Which of 10 crystals that contain arsenic has a band gap of 1.34 eV, within 0.05 eV? We calculate the band gap for one candidate at a time, with LDA in GPAW 26.7.0. Before these calculations, the structures had been relaxed with a different method, r2SCAN. This table lists the known mean atomic mass of each candidate.

| candidate | mean atomic mass (u) |
|---|---|
| TaNbAsP (Cm) | 94.94 |
| ZnBeSn2As4 (I-4) | 76.44 |
| Al4B4SbAsP6 (Imm2) | 33.36 |
| AlInAs2 (Pmn2_1) | 72.91 |
| Al3GaAs2P2 (Pm) | 45.31 |
| AlIn2As2P (I-4m2) | 72.91 |
| KAs4ClO6 (P6/mmm) | 39.19 |
| CdSiAsP (I2_12_12_1) | 61.60 |
| Al2InSb2As (Cm) | 81.20 |
| In4Sb3As (P-43m) | 112.44 |

Among crystals that contain arsenic, a higher mean atomic mass mostly goes with a smaller band gap, according to earlier results. This helps us choose.

Candidate one is In4Sb3As, and its band gap is 0.00 eV. Since the value is too low, the next candidate has a lower mean atomic mass: Al2InSb2As with 81.20 u, giving 0.38 eV. The result is below the target, so we move to a lower mean atomic mass. The crystal CdSiAsP, at 61.60 u, gives 1.04 eV. The last two results give a linear estimate of about 52.69 u for the mean atomic mass. Of the remaining crystals, Al3GaAs2P2, at 45.31 u, is nearest, and it gives 1.34 eV. This crystal meets the target within the tolerance, and the search ends after four runs.